Choice of the strain along a shortest lattice vector under uniaxial stress for a wanted band gap in ZrS2 (single layer)

The strain along a shortest lattice vector under uniaxial stress is sought at which the band gap of ZrS2 (single layer) reaches 0.88 eV, within 0.01 eV. This is answered by calculations with WC in SIESTA. The runs are limited to -1.5, -0.75, 0, +0.75 and +1.5 %.

At -0.75 %, a first value of 0.92 eV is obtained. The value is too high. Which way to go cannot be told from one run. A second run at +0.75 % gives 1.00 eV.

The last two runs are joined by a straight line. It meets the target at about -1.50 %. At -1.5 %, the nearest setting, 0.85 eV is found. The target of 0.88 eV is bracketed by -1.5 % and -0.75 %. These settings are neighbours, so nothing lies between them. Neither result is within the tolerance. -1.5 % gives the closest value, 0.85 eV. The estimate from a straight line between the two is about -1.18 %.